The task is to pick out, from 11 crystals of two elements, a crystal whose band gap is 7.623 eV within 0.200 eV. Each candidate is calculated in turn with HSE06, using VASP. The relaxation of the structures was done separately, with LDA, before these calculations.

Below, each candidate is listed with its mean atomic mass, which was known beforehand.

```
candidate     structure  mean atomic mass (u)
Na2Se      antifluorite                    42
SnO2              Fd-3m                    50
SiSn               Imm2                    73
TiO2           I4_1/amd                    27
Si5Ge              C2/m                    36
SiO2             rutile                    20
WS3           ReO3 type                    70
SbAs                R3m                    98
GeSe          rock salt                    76
Li2Se      antifluorite                    31
TiO2               C2/m                    27
```

What helps here is that, for crystals of two elements, earlier results show a higher mean atomic mass mostly going with a smaller band gap. I picked candidates on that basis.

1. The first calculation, for Si5Ge, gave 0.930 eV.
2. The value is too low, so the next choice was SiO2, whose mean atomic mass is lower at 20 u. It came out at 7.690 eV.

Since that is close enough to 7.623 eV, this crystal is the one the search was meant to find, and the search ends after two runs.